ScInN2 (P4/mmm): setting the band gap by means of the pressure

A search was made for the pressure at which the band gap of ScInN2 (P4/mmm) equals 1.45 eV to within 0.01 eV, using HSE06 as implemented in PySCF. Before the calculations, the structures were relaxed with PBEsol. Calculations are available only at 0, 3, 6 and 12 GPa, so the search is confined to these settings.

The first calculation, at 0 GPa, gives 1.33 eV. With the first run placed at one end of the range of settings and its result too low, the remaining candidates all lay on one side, and the following run, at 3 GPa, gave 1.45 eV. That result falls within the tolerance, which brought the search to an end.